At which biaxial strain in the (001) plane does the in-plane stress of C (diamond) reach 16.1 GPa, within 2.0 GPa? We answer this with PET-OMAD-S calculations in UPET 0.3.1. Only the settings -1.6, -0.8, +0.8 and +1.6 % are available, so the search is limited to these values.

At −0.8 %, the first result is −8.9 GPa.

Our value is too low, and more stretching needs more tensile stress. The search therefore moves to +0.8 %, where we get 8.2 GPa.

From the last two runs, a linear estimate points to +1.54 %. Rounding to the nearest available setting, we run at +1.6 % and obtain 16.4 GPa.

The value lies within the tolerance of the target, so no further runs are needed.